The aim is to find, among 13 crystals of three elements, one with a band gap of 3.45 eV, to within 0.10 eV. Candidates are calculated one after another with r2SCAN+D3(BJ), using VASP. Structural relaxation was done first, with PBEsol, and the calculations here were run on the resulting structures.

Below, the candidates are listed with their known mean atomic masses.

```
candidate  structure  mean atomic mass (u)
InAu6Sn       P4/mmm                   177
GeSn4C          Imm2                    93
Si3Ge3N8          C2                    30
Hg2AsCl          R3m                   128
RbCd4As3        R-3m                    95
Cd2TeSe          R3m                   108
AlIn4P5          R3m                    64
Ga4InAs5       I-4m2                    77
AlGa4As5         I-4                    68
NaSn2As2        R-3m                    82
CdCO3           R-3c                    34
K4SeS         P4/mmm                    45
GaAlSb2       Pmc2_1                    85
```

Earlier results for crystals of three elements show that those with a higher mean atomic mass mostly have a smaller band gap. This guides the choice of the next candidate.

For Cd2TeSe, the first candidate, the result is 0.69 eV.

That is below the target, so the next candidate has a lower mean atomic mass: Si3Ge3N8, at 30 u. It gives 3.56 eV.

A linear estimate through the last two points gives a mean atomic mass of about 33 u. The remaining crystal closest to that is CdCO3, at 34 u. It comes out at 3.47 eV.

So this crystal meets the target 3.45 eV, and no further candidates need to be checked.